The task is to find the biaxial strain in the (010) plane at which Al3Ga2InN6 (Cm) has a minimum direct gap of 3.447 eV, within 0.020 eV. The calculations use HSE06@PBE in GPAW 26.7.0. The structures were not relaxed with the method used here. They were relaxed with PBE first. Runs are possible only at -2.4, -1.2, 0, +1.2 and +2.4 %.

The search starts at 0 %. The result is 3.168 eV. The value is too low. A single run gives no direction, so the next try is at -2.4 %. The result is 3.490 eV. The target lies somewhere between the runs at -2.4 % and 0 %. Next comes a run at -1.2 %, which gives 3.377 eV. The results for -2.4 % and -1.2 % lie on either side of 3.447 eV. These are neighbouring settings. Neither falls within the tolerance. The closer result comes from -2.4 %: 3.490 eV. A straight line between them would reach 3.447 eV near -1.9 %.